Finding the biaxial strain in its plane that gives BiSbTe2Se (single layer) a chosen effective hole mass

Here we search for one setting. What biaxial strain in its plane brings the effective hole mass of BiSbTe2Se (single layer) to 0.653 mₑ? We accept any result within 0.020 mₑ. The runs use VASP with PBE. The available settings are -3, 0, +1.5 and +3 %. No values in between can be computed here.

First try: +1.5 %. This gives 0.609 mₑ. The result lies below the target. One run gives no direction, so we test -3 %. That gives 0.276 mₑ. The value moved away from the target. We reverse and run at +3 %. This gives 0.658 mₑ. The result lies within the tolerance. The search is over after three runs.